The task is to find a strain along [001] under uniaxial stress for Si5GeSn2 (Cm). At that strain along [001] under uniaxial stress, the volume per atom should be 24.295 Å³, within 0.010 Å³. Calculations with PET-OMat-S in UPET 0.3.1 answer this. The settings at which a calculation may be performed are restricted to 0, +0.8, +1.6 and +2.4 %.

Start at +2.4 %. The result is 24.463 Å³.

So far the result was too high. It is known that stretching a crystal usually gives it more volume. That pointed to +0.8 % as the next setting. The run gave 24.299 Å³.

The value is close enough to the target. No further runs are needed.